This search looks for the biaxial strain in the (110) plane at which LaMg (CsCl type) has a Fermi velocity of 3.336 ×10⁵ m/s, within 0.009 ×10⁵ m/s. Each run uses PBE in VASP. Runs are available only at -1, -0.5, 0, +0.5 and +1 %.

Run one is at 0 % and gives 3.431 ×10⁵ m/s.
This is too high. One run does not show which way to go, so a second run is made at +0.5 %. It gives 3.381 ×10⁵ m/s.
The last two runs, joined by a straight line, point to about +0.95 %. The next run is at +1 %, the nearest setting. It gives 3.333 ×10⁵ m/s.
This is within the tolerance of the target, so the search stops.